### Finding the biaxial strain in the (010) plane that gives Ni3PtSi3Ge (Pm) a chosen volume per atom

Calculations with PET-MAD-S 1.6, run in UPET, can tell us at which biaxial strain in the (010) plane the volume per atom of Ni3PtSi3Ge (Pm) comes to 13.356 Å³, within a tolerance of 0.020 Å³. Only the following settings can be computed: 0, +1.5, +3 and +4.5 %.

A first calculation at 0 % yields 13.099 Å³. It is known that stretching a crystal usually gives it more volume. Because the result obtained so far is too low, the next run uses +1.5 %, and it yields 13.230 Å³. A linear estimate from the last two runs puts the target near +2.9 %. The nearest setting we can use is +3 %, and it yields 13.348 Å³. That result lies within the tolerance, and the search ends here, after three runs.